## The band gap of crystals that contain zinc and a search for a chosen value

Which of 12 crystals that contain zinc has a band gap of 2.4 eV, within 0.1 eV? To find out, we calculate the band gap with r2SCAN in the unnamed code, one candidate at a time. Before these calculations, the structures had been relaxed with another method, PBE.

The table below gives the known mean atomic mass of each candidate.

```
candidate              mean atomic mass (u)
MgZn2O3 (P-3m1)                        33.8
GdZnHgPt (F-43m)                      154.6
MgZnAl3InO8 (Cm)                       29.5
ZrZn2AuPd4 (R-3m)                     105.6
ZnPt3S6 (Cmmm)                         84.3
Mg4Zn3O7 (R-3m)                        29.0
Zn3As2 (P4_2/nmc)                      69.2
Zn2Al2CdO6 (R3m)                       35.7
Zn4SiGeO8 (I-4)                        35.0
Mg6Zn2BN (P4/mmm)                      30.1
MgZn3Cd2Hg2Se8 (Cm)                    92.4
Mg3ZnCd8Pd2Pt2 (Fmm2)                 102.5
```

Our choice was guided by earlier results for crystals that contain zinc, which show that those with a higher mean atomic mass mostly have a smaller band gap. We start with Mg6Zn2BN. Its band gap is 0.0 eV. This is too low, so we next take a crystal with a lower mean atomic mass: Mg4Zn3O7, whose mean atomic mass is 29.0 u. It gives 2.5 eV. With this result the crystal meets the requirement, and the search stops.